Tuning the mean nearest-neighbour distance of Al2CdS4 (I-4) through the biaxial strain in the (110) plane

To see where the mean nearest-neighbour distance of Al2CdS4 (I-4) comes to 2.3036 Å within 0.0008 Å, I varied the biaxial strain in the (110) plane and calculated each case with r2SCAN in VASP. Any run I do has to be at one of -1.2, 0, +1.2 and +2.4 %, as no other settings are possible.

I began with 0 %, which gave 2.2973 Å. The value so far was too low. Since stretching a crystal usually moves its atoms apart, I knew which side to go to, and the next run at +2.4 % gave 2.3055 Å.

The results at 0 % and +2.4 % enclose the target, and a run at +1.2 % between them gave 2.3015 Å. I ended without a setting that works. +1.2 % and +2.4 % are adjacent settings whose results bracket 2.3036 Å, yet both miss the tolerance. +2.4 % comes closest at 2.3055 Å, and interpolating linearly puts the target near +1.8 %.